**Finding the share of In replaced by Al that gives In2CuAuTe4 (I-4) the wanted lattice parameter a**

For In2CuAuTe4 (I-4), we look for the share of In replaced by Al at which the lattice parameter a comes to 8.9088 Å, allowing 0.0100 Å either way. We use r2SCAN in VASP 6.6.1 for each calculation. For this question, the runs are limited to 0, 25, 50, 75 and 100 %. Other settings cannot be computed here.

The calculation at 0 % comes first and gives 8.9527 Å.
Here is what we know so far: the first run used the end of the range, and its value is too high. The remaining settings all lie on one side of it. Trying 50 % next, we get 8.8053 Å.
If we draw a straight line through the last two results, it hits the target at about 15 %. We run the nearest available setting, 25 %, and get 8.8780 Å.
The settings 0 % and 25 % are neighbours, and the target of 8.9088 Å lies between their results, but neither result is within the tolerance. The closest is 25 %, with 8.8780 Å. A straight line between the two results reaches the target at about 15 %.

Here are all the runs from this walkthrough, shown in the order we ran them.

| share replaced (%) | a (Å) |
|---|---|
| 0 | 8.9527 |
| 50 | 8.8053 |
| 25 | 8.8780 |